The aim is to find the strain along [001] under uniaxial stress that brings the density of ZrC (rock salt) to 6.43 g/cm³, to within 0.01 g/cm³. Calculations use RPBE in GPAW. Any run has to use one of 0, +1.5, +3 and +4.5 %.

A first run at +3 % returns 6.37 g/cm³. So far the result is too low. Given that stretching a crystal usually lowers its density, 0 % is the natural next step, and it gives 6.50 g/cm³. Drawing a straight line through the last two points puts the target near +1.6 %. We run the closest available setting, +1.5 %, and get 6.43 g/cm³. That is close enough to the target of 6.43 g/cm³, and the search stops here.